The uniaxial stress of ZrMoN2 (P-3m1) as a function of strain along [0001] under uniaxial stress

Calculations with PBEsol in VASP were used to determine the strain along [0001] under uniaxial stress for which ZrMoN2 (P-3m1) reaches a uniaxial stress of -5.9 GPa, within 1.0 GPa. The available runs are restricted to -2, -1, +1 and +2 %, and intermediate settings were not computed.

A first calculation at -2 % yields -12.3 GPa. The value so far is too low, and since more stretching needs more tensile stress, the next run moved to +1 %, which gave 6.2 GPa. By a linear estimate from the last two results the target lies near -1.0 %, so the next run was at -1 %, the closest available, giving -6.2 GPa. This is within the tolerance, which ends the search after three runs.